In this exercise, the minimum direct gap of 8 crystals that contain magnesium is calculated candidate by candidate with revPBE+U in VASP, until one is found at 3.71 eV within 0.07 eV. We begin from the values of volume per atom found in earlier calculations, which are given for each candidate in the table.

```
candidate	volume per atom (Å³)
MgZnCd2O4 (P3m1)	14.7
Mg3ZnO4 (R-3m)	9.7
Mg3ZnO4 (P4/mmm)	9.7
MgMoPb2O6 (I4/m)	13.3
MgMoPb2O6 (C2/m)	13.3
MgMoPb2O6 (Fm-3m)	13.3
Mg3ZnO4 (Cmmm)	9.7
Mg3ZnO4 (Pm-3m)	9.7
```

Since earlier results for crystals that contain magnesium show that a larger volume per atom mostly accompanies a smaller minimum direct gap, we let the volume per atom guide the choice.

The search starts at MgMoPb2O6 (Fm-3m), whose calculated minimum direct gap is 2.05 eV. The value lies below the target, which points to a crystal with a smaller volume per atom. For Mg3ZnO4 (R-3m), with 9.7 Å³, the result is 3.71 eV. This crystal is therefore the one sought, and the search ends here.